## Identifying a crystal with a required electron affinity among films with (11-20) faces

We sought, among 8 films with (11-20) faces, a crystal with an electron affinity of 2.379 eV, within 0.070 eV. The electron affinity was calculated for one candidate at a time with SCAN in VASP 6.6.1. Prior to these calculations, the geometries were optimised with PBE. For reference, the values of band gap obtained in earlier calculations are summarised below for all candidates.

| candidate | crystal structure | film | band gap (eV) |
|---|---|---|---|
| BN(11-20) | wurtzite | 5.1 Å | 4.49 |
| AlGa2As3(11-20) | P3m1 | 10.2 Å | 1.04 |
| ScAlN2(11-20) | R-3m | 9.2 Å | 1.35 |
| ZnCdBrN(11-20) | R3m | 3.5 Å | 0.52 |
| Al2InSb3(11-20) | P3m1 | 9.0 Å | 0.97 |
| Al2PN(11-20) | P3m1 | 5.2 Å | 1.80 |
| In2PN(11-20) | P3m1 | 9.7 Å | 0.44 |
| Al2InAs3(11-20) | P3m1 | 8.3 Å | 1.45 |

Earlier results for films with (11-20) faces show that those with a larger band gap mostly have a smaller electron affinity, and this trend was used to guide the choice of candidates. For Al2InAs3(11-20), taken first, the result is 4.004 eV. As the result exceeds the target, we turned to BN(11-20), whose band gap is larger (4.49 eV). The calculated value is 2.371 eV. This crystal is therefore the one sought, and the search ends here.